## Volume per atom of Ta (bcc) as a function of biaxial strain in the (001) plane

For Ta (bcc), the volume per atom should be 17.79 Å³, within 0.01 Å³. Which biaxial strain in the (001) plane gives this? PBEsol calculations in SIESTA are used to find out. Runs are possible only at -0.5, 0, +0.5 and +1 %.

Start at 0 %. The result is 17.65 Å³.

The current value is too low. Physics tells us that stretching a crystal usually gives it more volume. This points to +1 %, which gives 17.79 Å³. This meets the target 17.79 Å³. No further runs are needed.